**Finding the pressure at which FeS2 (Pa-3) reaches a target density**

The aim is the pressure at which FeS2 (Pa-3) has a density of 5.10 g/cm³, to within 0.01 g/cm³. Calculations use PBE in the unnamed plane-wave code. The choice is limited to -2, -1, 0, 0.3, 0.7, 1.5, 3, 5, 7.5 and 10 GPa, since calculations are possible at these settings and at no others.

Starting at 5 GPa, the result is 5.20 g/cm³.
It is known that pressure raises the density. Because the current value is too high, the next run used 0.3 GPa and obtained 5.06 g/cm³.
A linear estimate puts the target at roughly 1.64 GPa, so the next run is at 1.5 GPa, the closest setting. It gives 5.10 g/cm³.
Since the result is within the tolerance, the search ends.